Determination of the biaxial strain in the (0001) plane at which GaSe (P6_3/mmc) attains a target mean nearest-neighbour distance

Target: a mean nearest-neighbour distance of 2.4707 Å (tolerance 0.0008 Å) for GaSe (P6_3/mmc), adjusted through the biaxial strain in the (0001) plane. Method: PBE+D3(BJ), ABINIT 10.8.3. The computed settings are restricted to -0.8, 0, +0.8 and +1.6 %.

The first run, at 0 %, gives 2.4602 Å. It is known that stretching a crystal usually moves its atoms apart. As the value so far is too low, the next run used +1.6 % and yielded 2.4709 Å. This value lies within the tolerance of the target, and the search stops here.